To find which of 12 crystals that contain vanadium reaches a density of 4.849 g/cm³ within 0.300 g/cm³, the candidates are calculated in turn with PBEsol in VASP 6.6.1. Each candidate's mean atomic mass is already known. The table below lists these values.

```
candidate  structure  mean atomic mass (u)
TiVN2           Pmm2                 31.71
V3AlC2      P6_3/mmc                 33.97
Nb2V2WC5        R-3m                 53.16
LaV2BiO6         R32                 54.58
Nb4VC2N3          Cm                 48.86
Ba2VBiO6      P4/mmm                 63.06
TbVO4       I4_1/amd                 45.64
VW2CN2            Cm                 76.44
TaVSi2          R-3m                 72.02
Ta5VC6          C2/m                 85.65
HfV3Se8           P1                 80.26
VCr2O4        spinel                 31.28
```

For crystals that contain vanadium, earlier results indicate that the density is mostly higher where the mean atomic mass is higher. The search uses this to decide which candidate to try. Starting with Nb2V2WC5, the calculated density is 8.850 g/cm³. Because the value is too high, the search turns to VCr2O4, which has a lower mean atomic mass (31.28 u). The calculation gives 4.993 g/cm³. The search is complete after two runs, because this crystal matches the target within the tolerance.